The question for CuO (P4_2/mmc) is this: at which biaxial strain in the (001) plane does its mean nearest-neighbour distance come to 1.9507 Å, within 0.0005 Å? Calculations with PBE in VASP will tell us. We should keep in mind that runs are possible only at -2.25, -1.5, -0.75 and 0 %.

At 0 %, the first calculation gives a value of 1.9605 Å. We know that stretching a crystal usually moves its atoms apart. With the current value too high, this points us toward -1.5 %, and the run there gives 1.9536 Å. By a linear estimate from the last two runs, the target should lie at about -2.13 %. The run at -2.25 %, the nearest setting available, gives 1.9505 Å. Since this is within the tolerance of the target, the search ends at this point.